**Selecting one of the crystals that contain nitrogen by its minimum direct gap**

Calculations with MS2 in GPAW were made one candidate at a time to find which of 12 crystals that contain nitrogen had a minimum direct gap of 0.8 eV, with a tolerance of 0.1 eV. Already known for all candidates was the mean atomic mass, as shown in the following table.

```
candidate	mean atomic mass (u)
GaBN2 (R3m)	27.1
B2PN (R3m)	16.7
Si3N4 (Fd-3m)	20.0
ScAlN2 (P3m1)	25.0
ScInN2 (P3m1)	46.9
Hf3N4 (Fd-3m)	84.5
ScGaN2 (P3m1)	35.7
Ge3N4 (Fd-3m)	39.1
ScAlN2 (P-4m2)	25.0
YScN2 (P3m1)	40.5
GaInN2 (P3m1)	53.1
CuBiNF (P3m1)	76.4
```

In choosing among the candidates, use was made of earlier results for crystals that contain nitrogen: those with a higher mean atomic mass had mostly shown a smaller minimum direct gap.

1. The search began with ScAlN2 (P-4m2), which gave 3.2 eV.
2. This was too high, so a crystal with a higher mean atomic mass was taken next: CuBiNF, whose mean atomic mass was 76.4 u. It gave 0.8 eV.

This result met the target of 0.8 eV within the tolerance, so the crystal sought had been identified after two runs.